### Selection among crystals of four elements of a crystal with a prescribed mean nearest-neighbour distance

One of 9 crystals of four elements with a mean nearest-neighbour distance of 1.9301 Å, within a tolerance of 0.0100 Å, is sought. The candidates are calculated in turn with r2SCAN, using VASP. The following table gives the mean atomic mass of the candidates, which is available before any calculation is made.

```
candidate    structure  mean atomic mass (u)
HfTi2MoC4         C2/m                  52.3
Mg2Fe3Co3C2      P-4m2                  41.7
ZrHfPb2O6         I4mm                  78.0
Hf2TaNbN4        P-6m2                  85.9
Sc4Cu3AgO8        R-3m                  37.9
ZrZnAl2N4           Pm                  33.3
ZnCd5Se5S           Cm                  87.9
TaNbCN          P4/mmm                  75.0
Na2TaNbO6           R3                  41.6
```

The choice is guided by a trend seen in earlier results for crystals of four elements: among them, a higher mean atomic mass mostly goes with a larger mean nearest-neighbour distance.

1. A value of 2.2155 Å results for TaNbCN, the first candidate.
2. Since the value exceeds the target, a candidate with a lower mean atomic mass is chosen, namely Mg2Fe3Co3C2 (41.7 u). The calculation yields 2.0728 Å.
3. The value is too high. The next candidate is therefore ZrZnAl2N4, whose mean atomic mass is lower, at 33.3 u, and for which 1.9219 Å is obtained.

With this, the crystal that was sought has been found.